# How the strain along [100] under uniaxial stress must be set to reach the wanted band gap in MgZnCdO3 (Imm2)

Find the strain along [100] under uniaxial stress that brings the band gap of MgZnCdO3 (Imm2) to 0.72 eV within 0.01 eV. Calculations use AM05 in Quantum ESPRESSO. Structural relaxation had been carried out beforehand with PBE. Calculations can only be run at the following settings: -3, -1.5, 0, +1.5 and +3 %.

We start at 0 % and obtain 0.75 eV. Since the result exceeds the target and one run gives no direction, we next try -3 % and obtain 0.68 eV. Linearly, the target would lie at about -1.3 %. The closest setting available is -1.5 %. It gives 0.72 eV. This is within the tolerance of the target, so the search ends here.